Our candidates are 13 sheets that contain vanadium. The goal is a work function of 6.22 eV, within 0.04 eV. Each calculation uses rev-vdW-DF2 in VASP and covers one crystal. Earlier calculations give the mean nearest-neighbour distance of each candidate. Here they are.

```
candidate,form,mean nearest-neighbour distance (Å)
VCl3,2 layers,2.37
VGe2As,3 layers,2.50
VMoTe4,2 layers,2.69
VFe2Se4,2 layers,2.46
VSbS4,3 layers,2.39
VWS4,2 layers,2.37
VFeBr6,single layer,2.51
VSnSe4,2 layers,2.52
HfVTe2S2,2 layers,2.55
HfVTe4,single layer,2.77
VMoS4,2 layers,2.36
VBr3,single layer,2.53
VClO,2 layers,2.08
```

Earlier results for sheets that contain vanadium show that those with a larger mean nearest-neighbour distance mostly have a smaller work function. We use this to guide the choice.

The first candidate is VMoTe4. Its work function comes out as 5.17 eV. Too low. The next candidate should have a smaller mean nearest-neighbour distance. We choose VMoS4, whose mean nearest-neighbour distance is 2.36 Å, and get 6.20 eV. So the search ends here, after two runs. This is the crystal we wanted.